### Crystals of space group Pmm2 that contain carbon: picking one by its mean nearest-neighbour distance

Which of these 10 crystals of space group Pmm2 that contain carbon has a mean nearest-neighbour distance of 2.1826 Å, within 0.0200 Å? We find out by running PBEsol in VASP on one candidate at a time. The table gives the mean atomic mass of each candidate, which we know from the start:

| candidate | mean atomic mass (u) |
|---|---|
| V3GeSnC3 | 47.5 |
| MgGaP2C2 | 30.0 |
| Nb2VWC4 | 58.6 |
| Si3PbC4 | 42.4 |
| Zr3HfC2N2 | 63.0 |
| AlC2N | 16.3 |
| ZrHf3CN3 | 85.1 |
| GaC2N | 26.9 |
| BC2N | 12.2 |
| Si3Ge2PbC2 | 57.6 |

Earlier results for crystals of space group Pmm2 that contain carbon show that those with a higher mean atomic mass mostly have a larger mean nearest-neighbour distance. We use that to pick which candidate to try. First up is Si3PbC4. It comes out at 1.9271 Å. Too low. We move to a higher mean atomic mass and take Zr3HfC2N2, whose mean atomic mass is 63.0 u. It gives 2.2775 Å. A straight line through the last two results puts the target at a mean atomic mass of about 57.4 u. Of the crystals left, Si3Ge2PbC2 comes nearest, at 57.6 u, and gives 2.0791 Å. Fitting a straight line to the last two results, we land at a mean atomic mass of roughly 60.4 u. Among those left, Nb2VWC4 is closest with 58.6 u, and it gives 2.1867 Å. That is the one we want, so we stop the search after four runs.